**Searching crystals that contain niobium for a target formation energy**

This page records a search among 15 crystals that contain niobium for a formation energy of −0.68 eV/atom, with a tolerance of 0.04 eV/atom. Each candidate is calculated in turn with PET-OMAD-S in UPET. Earlier calculations give the following mean nearest-neighbour distances for the candidates.

\begin{tabular}{lrr}
\hline
candidate & structure & mean nearest-neighbour distance (Å) \\
\hline
Ta2Nb5WC2N6 & I4mm & 2.18 \\
NbMo & P4/mmm & 2.76 \\
Ti3Nb & I4/mmm & 2.71 \\
TaNbAsP & Cm & 2.53 \\
TaNbCN & Amm2 & 2.17 \\
NbGe2 & I4/mmm & 2.75 \\
TiTaNbRu3 & Pmm2 & 2.66 \\
NbReP2 & Pmm2 & 2.45 \\
HfNbC2 & P4/mmm & 2.26 \\
Ti2NbRu3 & Cmmm & 2.66 \\
TaNbWC3 & I4mm & 2.18 \\
NbWSi4 & C2/m & 2.63 \\
ScNbSi4 & F222 & 2.58 \\
Ta3Nb3CN5 & Cm & 2.18 \\
TaNbSi & Fmmm & 2.60 \\
\hline
\end{tabular}

The choice is guided by earlier results for crystals that contain niobium, in which candidates with a larger mean nearest-neighbour distance mostly have a higher formation energy.

The search begins with TaNbCN, giving −0.93 eV/atom.

Since the value is too low, a crystal with a larger mean nearest-neighbour distance comes next. That is HfNbC2, at 2.26 Å, and it yields −0.85 eV/atom.

From a straight line through the last two results, the mean nearest-neighbour distance we want is about 2.45 Å. The nearest remaining candidate is NbReP2 (2.45 Å), giving −0.69 eV/atom.

That makes this the crystal we were after, and the search is complete.